This section shows how the pressure needed for a bulk modulus of 283 GPa in MoSi2 (I4/mmm) can be found by calculation. We accept a deviation of 3 GPa and use PBEsol in VASP. The calculations can be carried out only at the following settings: 0, 5, 10 and 15 GPa.

To begin with, we try 0 GPa, and the result is 220 GPa. With the first run at an end of the range and its result too low, the remaining candidates lie on one side. 5 GPa is run next and gives 242 GPa. The last two runs define a straight line, which crosses the target at approximately 14.3 GPa. At the nearest available setting, 15 GPa, we obtain 284 GPa. The result meets the target of 283 GPa within the tolerance, and no further runs are needed.

Each run mentioned in this section appears in the table below, in chronological order.

| pressure (GPa) | bulk modulus (GPa) |
|---|---|
| 0 | 220 |
| 5 | 242 |
| 15 | 284 |